**Screening crystals of space group Amm2 for a target refractive index**

Problem: find a crystal among 12 crystals of space group Amm2 with a refractive index of 2.312, within 0.030. Method: calculate the refractive index with r2SCAN in the unnamed code, candidate by candidate.

From earlier calculations we know the band gap of each candidate. These values are collected below.

```
candidate   band gap (eV)
KLaTi2O6            2.316
SnPN3               1.911
KLaHf2O6            4.097
Ga4AsP3             1.672
BaCaTi2O6           2.593
KNbO3               2.492
BaSrTe4O12          2.536
Al4As3P             1.663
ZrGePb2O6           3.090
Ag5PS4Cl2           1.835
BaCaZr2O6           3.923
Zr3TiN4O2           1.575
```

Earlier results for crystals of space group Amm2 show that those with a larger band gap mostly have a lower refractive index. This guides the choice.

For the first candidate, Al4As3P, the calculation gives 2.824.

The value exceeds the target, which points to a crystal with a larger band gap. ZrGePb2O6 has 3.090 eV, and its calculation gives 2.300.

Since this result lies within the tolerance, this crystal is the one sought.